Formation energy among crystals of space group Pbam that contain oxygen

Among 12 crystals of space group Pbam that contain oxygen, one with a formation energy of -1.899 eV/atom, within 0.060 eV/atom, was sought. Candidates were calculated one after another with SevenNet-l3i5, using SevenNet 0.13.0.

Earlier calculations had given the volume per atom for each candidate, listed in the table below.

\begin{tabular}{lr}
\hline
candidate & volume per atom (Å³) \\
\hline
TiCd2O4 & 12.4 \\
Cd2SiO4 & 11.3 \\
Mg2SnO4 & 11.5 \\
BaTa2O6 & 14.3 \\
Sr2ZrO4 & 15.4 \\
HfCd2O4 & 13.4 \\
Sr2HfO4 & 15.1 \\
Zn2SiO4 & 9.5 \\
Cd2SnO4 & 13.3 \\
Ta2O5 & 18.1 \\
Mg2SiO4 & 9.1 \\
Zn2SnO4 & 12.1 \\
\hline
\end{tabular}

The choice of candidates followed earlier results for crystals of space group Pbam that contain oxygen, in which a larger volume per atom mostly came with a lower formation energy.

The calculation for Mg2SnO4, the starting candidate, gave -2.225 eV/atom. Since the value fell short of the target, the next candidate was Zn2SiO4, with a smaller volume per atom of 9.5 Å³. Its result was -1.850 eV/atom. This crystal matched the target of -1.899 eV/atom, and the search was ended after two runs.